### Solution: choosing the strain along [010] under uniaxial stress that gives FePI (Pmn2_1) its wanted band gap

For FePI (Pmn2_1), find the strain along [010] under uniaxial stress at which the band gap comes to 0.539 eV within 0.009 eV. Each run is a calculation with r2SCAN in VASP. Only the following settings are available: -2, -1, 0, +1 and +2 %.

Starting at 0 %, the result is 0.629 eV. Since the value is too high and a single run gives no direction, a second run follows at −2 %, with 0.714 eV.

Drawing a straight line through the last two results puts the target at about +2.1 %, so +2 % is run next and gives 0.537 eV. The search therefore ends here, after three runs, with a result close enough to 0.539 eV.